Runs with optB88-vdW in CP2K 2026.2 were used to locate the pressure at which the effective hole mass of Ta2MoO8 (Cmm2) equals 2.288 mₑ to within 0.005 mₑ. We can run the calculations at 0, 5, 10 and 15 GPa and at no other setting.

At 5 GPa, the first calculation gives 2.249 mₑ. The result lies below the target, so a second point is needed to find the direction. At 0 GPa the value is 2.287 mₑ. With this result inside the tolerance, the search is complete after two runs.